## Selecting among crystals of three elements by their volume per atom

The aim is to find, among 14 crystals of three elements, a crystal whose volume per atom is 35.3 Å³ to within 0.8 Å³. Candidates were calculated one after another using PET-OMat-S in UPET.

The known mean atomic masses of the candidates are as follows.

```
candidate          mean atomic mass (u)
MgCdSe2 (P6_3mc)                   73.7
HfNbO4 (R-3m)                      55.9
TiTaAl6 (P4/mmm)                   48.8
Na6ZnSn2 (C2/m)                    49.0
AuBiSe2 (R-3m)                    141.0
ZrTa2C3 (Cmcm)                     81.5
Mg2CdBi2 (P-3m1)                  115.8
Hg4Te3Se (P-43m)                  158.0
In4C3N (Pm-3m)                     63.7
ZrVSi2 (Pmmm)                      49.6
Li2LaPb (Heusler)                  90.0
Co3PtSi4 (Pm)                      60.5
Ge5TeSe4 (C2/m)                    80.7
VGeO4 (I4_1md)                     31.3
```

Among crystals of three elements, a higher mean atomic mass has in earlier results mostly gone together with a larger volume per atom, and the search makes use of this. The value obtained for Ge5TeSe4, the starting candidate, is 23.7 Å³. As the result falls short of the target, the search moves to a higher mean atomic mass. The next candidate, Mg2CdBi2 (115.8 u), yields 29.7 Å³. Linear estimate from the last two points: target at a mean atomic mass of about 148.6 u. Closest remaining candidate: AuBiSe2, at 141.0 u. Result: 24.7 Å³. The result for AuBiSe2 does not follow the expected trend and moves away from the target. The mean atomic mass is therefore only a partial guide, and further candidates are considered. To raise the result, a candidate with a higher mean atomic mass is needed. Hg4Te3Se, at 158.0 u, gives 35.4 Å³. Since the value is within the tolerance, this crystal is identified as the one sought, and no further candidates need to be examined.